**Finding the biaxial strain in the (0001) plane that gives Al2InP3 (P3m1) a chosen band gap**

This search looks for the biaxial strain in the (0001) plane at which the band gap of Al2InP3 (P3m1) equals 1.70 eV, to within 0.03 eV. All runs are done with HSE06 in PySCF 2.15.1. The crystal structures were relaxed beforehand with PBEsol. The search is limited to the settings -3.6, -2.4, -1.2 and 0 %, since runs are possible there and nowhere else.

The search starts at 0 %. The result is 2.00 eV.

The first run used a setting at one end of the range, and its result was too high. Only settings on one side of it remain. The next run uses −1.2 % and gives 1.87 eV.

Drawing a straight line through the last two results puts the target near −2.8 %. The next run is at −2.4 %, the nearest setting available, and gives 1.69 eV.

This result is close enough to the target, so no further run is needed.